This search covers 11 crystals of space group R-3m that contain nitrogen. The target mean nearest-neighbour distance is 1.97 Å, within 0.01 Å. Candidates are calculated one after the other with SevenNet-0 in SevenNet.

For every candidate, the mean atomic mass is known in advance. It is listed below.

```
candidate	mean atomic mass (u)
TaNb4N5	62.26
Zr2AlN	55.86
Ti2AlN	34.18
Zr3Sn3N8	52.99
RbTaN2	73.61
Hf2AlN	99.49
Zr4HfC2N3	60.94
VMoN2	43.73
ScBN2	20.95
Sc3Al2N5	25.89
TaNbCN	74.97
```

The choice uses a trend seen before in crystals of space group R-3m that contain nitrogen. Crystals of this kind with a higher mean atomic mass mostly have a larger mean nearest-neighbour distance.

Run 1 is for Hf2AlN. It gives 2.42 Å. The result is too high. Next is a crystal with a lower mean atomic mass: Sc3Al2N5, with 25.89 u. It gives 2.16 Å. Above the target. Next candidate: ScBN2, with a lower mean atomic mass of 20.95 u. Result: 1.97 Å. This is the crystal we were looking for. No further candidate is needed.